Looking among crystals that contain oxygen for a set band gap

Of 11 crystals that contain oxygen, one is sought whose band gap is 1.83 eV, within 0.09 eV. Runs use PBE+D3(BJ) in VASP 6.6.1, one candidate after another.

From earlier calculations, the candidates have the following values of mean nearest-neighbour distance.

| candidate | structure | mean nearest-neighbour distance (Å) |
|---|---|---|
| KCuO | I4/mmm | 2.1232 |
| ZnPb3O4 | I4mm | 2.1432 |
| AgAsO2 | P4mm | 2.0819 |
| Ag2SiPbO4 | Pmmm | 2.1360 |
| SiO2 | I4/mcm | 1.6728 |
| TaVMo2O11 | R3m | 1.7809 |
| Bi2IClO2 | Pmn2_1 | 2.4843 |
| GeSnO4 | C2 | 1.8599 |
| KTlSeO | Pmm2 | 2.4333 |
| Sb2Te2O | P4/nmm | 2.6472 |
| MgSnO2 | I4mm | 2.0644 |

Earlier results for crystals that contain oxygen show that those with a larger mean nearest-neighbour distance mostly have a smaller band gap. This guides the choice here, though the rule is drawn from crystals that contain oxygen only. The search starts with KCuO, whose band gap comes out at 1.29 eV. Too low. The next candidate should have a smaller mean nearest-neighbour distance, so MgSnO2 (2.0644 Å) is tried. It gives 1.88 eV. This is the crystal that was looked for, so the search ends here.